The question was at which biaxial strain in the (110) plane the minimum optical phonon frequency of MgCuBi (half-Heusler) reached 124 cm⁻¹, within 1 cm⁻¹. I answered it with calculations using PET-OMAD-S in UPET. Runs were possible at 0, +0.75, +1.5 and +2.25 % and at no other settings.

At 0 %, the first result was 139 cm⁻¹.

The result from the first run, made at an end setting, was too high. Because no setting existed past that end, the search could only continue in one direction, and +0.75 % gave 134 cm⁻¹.

From a linear estimate based on the last two runs, the target lay at about +2.25 %. I used +2.25 %, the nearest setting available, and got 124 cm⁻¹.

That was within the tolerance of the target, so the search stopped there.

For reference, these were all the runs, in the order they were done:

```
strain (%)  min. optical phonon at Γ (cm⁻¹)
0                                       139
0.75                                    134
2.25                                    124
```